### Tuning the mean nearest-neighbour distance of Ba2TeS (R-3m) by biaxial strain in the (0001) plane

The question is which biaxial strain in the (0001) plane brings the mean nearest-neighbour distance of Ba2TeS (R-3m) to 3.329 Å, within 0.002 Å. Each run uses r2SCAN in VASP. Only the settings -1.5, -0.75, 0, +0.75 and +1.5 % are available for runs.

Run one: 0 %, with 3.319 Å. The value so far is too low. Since stretching a crystal usually moves its atoms apart, the next run uses +1.5 %, which gives 3.339 Å.

A linear estimate from the last two runs puts the target near +0.75 %. The closest setting, +0.75 %, yields 3.329 Å. That meets the target of 3.329 Å within tolerance. The search stops here, after three runs.